## Identifying a crystal with a specified minimum direct gap among crystals that contain aluminium

The aim is to find which of 12 crystals that contain aluminium has a minimum direct gap of 1.4 eV, within 0.2 eV. The minimum direct gap is calculated for one candidate at a time with LAK in VASP. Before the calculations, the structures were relaxed using PBEsol.

For all candidates the mean atomic mass is known in advance. The values are:

| candidate | structure | mean atomic mass (u) |
|---|---|---|
| YAl4Ga3N8 | Pm | 32 |
| Al2GaInO6 | Cm | 33 |
| AlGaIn2Sb4 | R3m | 102 |
| AlGa2InSe6 | Cm | 76 |
| Al3Sb2P | I-4m2 | 59 |
| BaHfAl2O6 | Imm2 | 47 |
| Al2InAs3 | I-4m2 | 66 |
| AlGaSbAs | Pm | 73 |
| Al2CdS4 | I-4 | 42 |
| ScAlN2 | R-3m | 25 |
| YAlO3 | R32 | 33 |
| AlIn3Cd2O8 | R-3m | 52 |

Among crystals that contain aluminium, a higher mean atomic mass has mostly gone together with a smaller minimum direct gap in earlier results, and the choice was made accordingly.

Starting with Al2GaInO6, the calculated minimum direct gap is 4.1 eV.

The value exceeds the target. Next is AlGaSbAs, whose mean atomic mass is higher, at 73 u. The result is 0.4 eV.

A straight line through the last two results puts the target at a mean atomic mass of about 62 u. Of the candidates left, Al3Sb2P comes nearest, with 59 u, and it gives 1.4 eV.

Since the result agrees with 1.4 eV, this crystal is the one that was looked for.